The question is which of 9 crystals of four elements has a minimum direct gap of 5.0 eV, within 0.2 eV. The minimum direct gap is calculated with HSE06@PBE in GPAW 26.7.0, one candidate at a time. The atomic positions and cell shapes had been optimized beforehand with r2SCAN. The mean atomic mass of each candidate is already known and is listed in the following table.

```json
[
  {"candidate": "TaNbAl2O8", "structure": "Pnc2", "mean atomic mass (u)": 37.98},
  {"candidate": "CsNaBeF4", "structure": "P6_3", "mean atomic mass (u)": 34.41},
  {"candidate": "Si2SnPbO8", "structure": "Imm2", "mean atomic mass (u)": 42.51},
  {"candidate": "ZrTeH2O6", "structure": "R-3", "mean atomic mass (u)": 31.68},
  {"candidate": "Y2TaNbO8", "structure": "Immm", "mean atomic mass (u)": 48.30},
  {"candidate": "MgZnCd2S4", "structure": "P3m1", "mean atomic mass (u)": 55.34},
  {"candidate": "Mg2CdGeO4", "structure": "Cm", "mean atomic mass (u)": 37.21},
  {"candidate": "KHf2BiS6", "structure": "P4/mmm", "mean atomic mass (u)": 79.74},
  {"candidate": "LaY5Al2O12", "structure": "Cm", "mean atomic mass (u)": 41.47}
]
```

The choice was guided by earlier results for crystals of four elements, in which a higher mean atomic mass usually accompanied a smaller minimum direct gap. A calculation for Y2TaNbO8, the first candidate, yields 4.5 eV. Too low a value calls for a lower mean atomic mass, so Si2SnPbO8, with 42.51 u, follows and gives 3.1 eV. The result for Si2SnPbO8 moved away from the target, contrary to the rule of thumb, which shows that the mean atomic mass is not the only factor. Since the value falls short of the target, the next candidate is ZrTeH2O6, whose mean atomic mass is lower at 31.68 u. Its result is 5.0 eV. Its result meets the target of 5.0 eV within the tolerance, which identifies it as the crystal sought.